To identify the thickness of a film with (110) faces giving an ionisation energy of 5.919 eV (tolerance 0.009 eV) for BP (zinc blende), we performed HSE06@PBE calculations in GPAW at several settings. The crystal structures had previously been relaxed with PBE. Runs are available at 6.4, 11.3, 16.1 and 20.9 Å and at no other settings.

The first run, at 20.9 Å, gives 5.894 eV. Since the first run was made at an extreme setting and the value obtained was too low, the remaining settings all lie on one side. Of these, 11.3 Å is the next, and it gives 5.985 eV. The target therefore lies between the results at 11.3 Å and 20.9 Å, so 16.1 Å, which lies between them, was tried next. It gives 5.916 eV. With the target of 5.919 eV now matched within the tolerance, the search ends after three runs.